The question is which of 9 films with (10-10) faces reaches an electron affinity of 4.86 eV, to within 0.10 eV. Each candidate is calculated in turn using PBE in VASP. The crystal structures had been relaxed with PBEsol before these calculations.

For each candidate, the band gap was already available from earlier calculations:

```
candidate,crystal structure,film,band gap (eV)
AlIn3N4(10-10),–,"12 Å, Al at the surface",0.495
AgCl(10-10),wurtzite,14.5 Å,1.504
AlInO3(10-10),P6_3/mmc,11.3 Å,1.360
InN(10-10),–,"12 Å, In at the surface",0.217
ScNbC2(10-10),R-3m,3.7 Å,0.152
LiBr(10-10),wurtzite,14.3 Å,4.946
GaIn3N4(10-10),–,"12 Å, Ga at the surface",0.361
BN(10-10),wurtzite,6.6 Å,4.412
CdS(10-10),wurtzite,3.6 Å,2.023
```

The choice was guided by earlier results for films with (10-10) faces, among which those with a larger band gap mostly have a smaller electron affinity.

Starting with LiBr(10-10), the calculated electron affinity is 2.12 eV.

This is too low, so a crystal with a smaller band gap is next: AgCl(10-10), whose band gap is 1.504 eV. It gives 4.85 eV.

This crystal meets the target within the tolerance, which ended the search after two runs.